At which biaxial strain in the (001) plane the density of Au2Pb (cubic Laves) comes to 15.79 g/cm³, within 0.02 g/cm³, is settled here by calculations with PBEsol in GPAW. Only the settings -2, -1, 0, +1 and +2 % were available for the runs.

A first run is made at 0 % and gives 15.74 g/cm³. It is known that stretching a crystal usually lowers its density. With the present value too low, the next run therefore uses −1 %, which yields 15.86 g/cm³. No setting reaches the target. The neighbouring settings −1 % and 0 % give results on either side of 15.79 g/cm³, but neither lies within the tolerance. The closer of the two is 0 %, with 15.74 g/cm³. A straight line between the two results reaches the target at about −0.4 %.